Target: a minimum direct gap of 0.677 eV, within 0.100 eV, among 12 crystals of three elements. Candidates are calculated sequentially with r2SCAN in VASP 6.6.1. The formation energy of each candidate is known from earlier calculations and is listed below.

<table>
<tr><th>candidate</th><th>formation energy (eV/atom)</th></tr>
<tr><td>ZnGeO3 (Pnma)</td><td>-1.71</td></tr>
<tr><td>Ga7InN8 (Cmmm)</td><td>-0.14</td></tr>
<tr><td>KNbSe3 (R3m)</td><td>-0.97</td></tr>
<tr><td>ZnCd3Te4 (Pm)</td><td>-0.55</td></tr>
<tr><td>HfGeO4 (P4/nbm)</td><td>-2.86</td></tr>
<tr><td>NaYS2 (R-3m)</td><td>-2.17</td></tr>
<tr><td>Mg3AsP (Cmme)</td><td>-0.62</td></tr>
<tr><td>K5NaS3 (P-62m)</td><td>-1.08</td></tr>
<tr><td>CaMoO4 (I4_1/a)</td><td>-2.79</td></tr>
<tr><td>ZrAlAu (half-Heusler)</td><td>-0.67</td></tr>
<tr><td>Zn5SeS4 (I-4m2)</td><td>-0.95</td></tr>
<tr><td>SiGe3O8 (P2/m)</td><td>-2.11</td></tr>
</table>

Among crystals of three elements, a higher formation energy has mostly gone with a smaller minimum direct gap in earlier results. The search uses this to decide which candidate to try. We begin with ZnCd3Te4, which gives 1.223 eV. The result lies above the target. We therefore move to a higher formation energy and try Ga7InN8 (-0.14 eV/atom), which gives 0.676 eV. This crystal meets the target of 0.677 eV, which concludes the search after two runs.